Here's a search through 8 crystals of space group P3m1 that contain carbon for a formation energy of -0.2178 eV/atom (tolerance 0.0300 eV/atom). Each formation energy is an r2SCAN calculation in VASP 6.6.1, done one candidate at a time. Here is the mean nearest-neighbour distance for each candidate, taken from earlier calculations:

| candidate | mean nearest-neighbour distance (Å) |
|---|---|
| NbVCN | 2.116 |
| Ti2NbSiC4 | 1.990 |
| RuWCN | 2.103 |
| VW2Mo3C6 | 2.177 |
| Si7SnC8 | 1.895 |
| Zr2NbSiC4 | 2.039 |
| Ta2CN | 2.040 |
| HfTiPC | 2.318 |

Among crystals of space group P3m1 that contain carbon, the earlier data show mean nearest-neighbour distance and formation energy mostly moving in opposite directions: a larger mean nearest-neighbour distance usually means a lower formation energy. The choice of candidates follows that.

1. The first candidate is Ta2CN, and its formation energy comes out at -0.4960 eV/atom.
2. Since the result is below the target, I picked a crystal with a smaller mean nearest-neighbour distance, Ti2NbSiC4 with 1.990 Å, and got -0.2256 eV/atom.

This crystal fits -0.2178 eV/atom, which means the search is over after two runs.